**Search over biaxial strain in the (001) plane for a target density of ZrVW (Imma)**

Goal: a density of 10.73 g/cm³ (tolerance 0.01 g/cm³) for ZrVW (Imma), by adjusting the biaxial strain in the (001) plane. Method: PBEsol in VASP. Only the settings -1.5, -1, -0.5 and 0 % are open to me for calculations.

I began with a run at 0 %, which gave 10.62 g/cm³. The value so far is too low. Since stretching a crystal usually lowers its density, I moved to -1 %, which gave 10.69 g/cm³. From a straight line through the last two runs I expected the target near -1.57 %. The run at -1.5 %, the nearest setting, gave 10.73 g/cm³. The result lies within the tolerance of the target, so no further runs are needed.